At which pressure does the volume per atom of LiTaO3 (R-3c) reach 10.14 Å³, to within 0.04 Å³? Calculations with PBEsol in Quantum ESPRESSO answer the question. The available runs cover 0, 4, 8, 12 and 16 GPa and nothing in between.

A first run at 0 GPa returns 10.60 Å³. The value so far is too high. Since pressure lowers the volume per atom, the next setting to try is 4 GPa, which gives 10.35 Å³.

A linear estimate based on the last two runs lands at about 7.4 GPa, so the next run uses 8 GPa, the nearest available setting. It gives 10.14 Å³. With the target reached within the tolerance, no further runs are needed. In total the search took three runs.